We searched 16 crystals of space group P3m1 for a minimum direct gap of 0.9 eV (within 0.2 eV). The minimum direct gap of each candidate was computed in turn with HSE06@PBE in GPAW. The crystal structures had been relaxed with r2SCAN before these calculations. The mean atomic mass is already known for every candidate and is listed below.

| candidate | mean atomic mass (u) |
|---|---|
| Ga5InN6 | 45.6 |
| AlGa4InN6 | 42.1 |
| LaLuO3 | 72.4 |
| Si7PbC8 | 31.2 |
| YGaN2 | 46.7 |
| ZrSi3C4 | 27.9 |
| GaInN2 | 53.1 |
| MgCd2Te2Se | 97.2 |
| Si3Ge5 | 55.9 |
| Al2BN3 | 17.8 |
| MgZn2O3 | 33.8 |
| AlGaBAs3 | 55.4 |
| Ca8MgCdSe10 | 62.4 |
| BeCd5Se3S3 | 75.3 |
| Mg2ZnO3 | 27.0 |
| Al2InSb3 | 89.0 |

Earlier work on crystals of space group P3m1 shows that their mean atomic mass and minimum direct gap mostly move in opposite directions: a higher mean atomic mass tends to mean a smaller minimum direct gap. This informs our choice.

1. First in line is AlGa4InN6. Its minimum direct gap is 2.0 eV.
2. To bring the result down, we pick a crystal with a higher mean atomic mass, namely Si3Ge5 (55.9 u), and obtain 1.0 eV.

This is close enough to 0.9 eV to satisfy the tolerance, and we take this crystal as the result.